Here 11 crystals that contain arsenic are screened for a volume per atom of 16.3 Å³, with a tolerance of 0.5 Å³, by calculating one candidate after the other with PBE in VASP. The mean atomic mass, known beforehand for all candidates, is given in the table below.

| candidate | structure | mean atomic mass (u) |
|---|---|---|
| AsTe2 | R-3m | 110 |
| Ga3InAs4 | I-42m | 78 |
| Al3BAs2 | P-3m1 | 40 |
| Ca3As | Cu3Au type | 49 |
| AlIn2B2As | P-4m2 | 59 |
| SbAs2 | fluorite | 91 |
| KAs2 | Pnnm | 63 |
| In2As3 | Pm-3m | 91 |
| AlAs4 | Fmmm | 65 |
| AlBAs2 | R-3m | 47 |
| Sc2As3Se3 | P-6m2 | 69 |

In earlier results for crystals that contain arsenic, those with a higher mean atomic mass have mostly had a larger volume per atom as well, and this guides the choice here.

Starting with AsTe2, the calculation gives 29.2 Å³. Being too high, this calls for a candidate with a mean atomic mass that is lower. AlIn2B2As, at 59 u, gives 18.1 Å³. From a straight line through the last two points, the target should lie at a mean atomic mass of around 51 u. Ca3As, at 49 u, is the closest of those left and gives 28.7 Å³. For Ca3As the value went the wrong way despite the rule of thumb, which shows that the mean atomic mass alone does not decide the outcome. Even so, the search goes on. Being too high, this calls for a candidate with a mean atomic mass that is lower. Al3BAs2, at 40 u, gives 16.3 Å³. This is the one we were after, which ends the search after four runs.